At which biaxial strain in the (001) plane does the volume per atom of Zn2Si (antifluorite) reach 15.673 Å³, to within 0.020 Å³? Calculations with LDA in SIESTA 5.4.2 can answer that. Not every setting is open to calculation. Runs can be carried out at -2, -1, 0, +1 and +2 % only.

A first calculation is made at +1 %. It returns 15.954 Å³.

The result so far is too high, and physics points the way: stretching a crystal usually gives it more volume. Moving accordingly to 0 % gives 15.828 Å³.

A linear estimate puts the target at about −1.2 %. With −1 % as the closest available setting, the calculation returns 15.685 Å³.

That meets the target within the tolerance, so no further runs are needed.